Which of 15 crystals that contain tungsten has a mean nearest-neighbour distance of 2.599 Å, within 0.030 Å? The mean nearest-neighbour distance is calculated with PBE in VASP for one candidate at a time.

Below, each candidate is listed with its mean atomic mass, which is already known.

<table>
<tr><th>candidate</th><th>structure</th><th>mean atomic mass (u)</th></tr>
<tr><td>CuW3</td><td>P2/m</td><td>153.8</td></tr>
<tr><td>WO3</td><td>P-42_1m</td><td>58.0</td></tr>
<tr><td>WB2</td><td>P6_3/mmc</td><td>68.5</td></tr>
<tr><td>HfWO4</td><td>I-4m2</td><td>71.1</td></tr>
<tr><td>V2WC3</td><td>I4/mmm</td><td>53.6</td></tr>
<tr><td>TaWN2</td><td>Pmm2</td><td>98.2</td></tr>
<tr><td>AlCuW2O8</td><td>P2</td><td>48.9</td></tr>
<tr><td>HfW2MoN4</td><td>P3m1</td><td>87.3</td></tr>
<tr><td>W7Mo</td><td>P-4m2</td><td>172.9</td></tr>
<tr><td>MnFeW4B4</td><td>P4/m</td><td>88.9</td></tr>
<tr><td>ZrW2N3</td><td>P3m1</td><td>83.5</td></tr>
<tr><td>WMoS6</td><td>Pmma</td><td>59.0</td></tr>
<tr><td>WSO6</td><td>P4mm</td><td>39.0</td></tr>
<tr><td>ZrWO2</td><td>P-6</td><td>76.8</td></tr>
<tr><td>Na2WO4</td><td>Cmcm</td><td>42.0</td></tr>
</table>

Previous results for crystals that contain tungsten show mean atomic mass and mean nearest-neighbour distance rising mostly together, those with a higher mean atomic mass having a larger mean nearest-neighbour distance. This guides the selection. The search starts with AlCuW2O8, which gives 1.890 Å. To raise the value, a crystal with a higher mean atomic mass is needed. W7Mo, with 172.9 u, gives 2.612 Å. The result agrees with 2.599 Å within the tolerance, which identifies this crystal as the one sought.